Calculations with LDA in SIESTA are used to determine the thickness of a film with (0001) faces at which the mean nearest-neighbour distance of Cu (hcp) comes to 2.458 Å, within a tolerance of 0.001 Å. Runs can be made at 4.2, 8.3, 12.5 and 16.6 Å, but not at values in between or beyond these.

A first calculation at 12.5 Å returns 2.478 Å. Because the value exceeds the target and one point alone does not reveal the trend, we add a run at 16.6 Å, which yields 2.479 Å.

Turning back to the other side follows from the last step having gone the wrong way. At 8.3 Å the result is 2.476 Å. The last step went the right way but not far enough, so the next run is at 4.2 Å, further on. It gives 2.459 Å. This lies within the tolerance of the target, so the search ends here.

For reference, every run discussed so far is collected in the following table, in the order in which it was carried out.

\begin{tabular}{lr}
\hline
thickness (Å) & mean nearest-neighbour distance (Å) \\
\hline
12.5 & 2.478 \\
16.6 & 2.479 \\
8.3 & 2.476 \\
4.2 & 2.459 \\
\hline
\end{tabular}